We searched 11 crystals of space group R-3m for a minimum direct gap of 2.02 eV within 0.20 eV, calculating one candidate at a time with r2SCAN in GPAW. The mean nearest-neighbour distance of each candidate is known from earlier calculations and listed below.

| candidate | mean nearest-neighbour distance (Å) |
|---|---|
| GeSnTe2 | 3.0465 |
| NaN3 | 1.5018 |
| K2CaC2O6 | 1.6614 |
| GaAlN2 | 2.0563 |
| CaCN2 | 1.5361 |
| NaAuBr2 | 2.9248 |
| RbN3 | 1.6329 |
| NaAgBr2 | 2.9252 |
| LiBiSe2 | 2.8766 |
| Li3AgSe2 | 2.5401 |
| NaTlSe2 | 2.8987 |

For crystals of space group R-3m, earlier results mostly pair a larger mean nearest-neighbour distance with a smaller minimum direct gap, and this guides the search. For NaTlSe2, the first candidate, the result is 0.65 eV. Below the target, hence Li3AgSe2 next, whose mean nearest-neighbour distance of 2.5401 Å is smaller. Result: 2.01 eV. This lies close enough to the target of 2.02 eV, which makes this crystal the answer.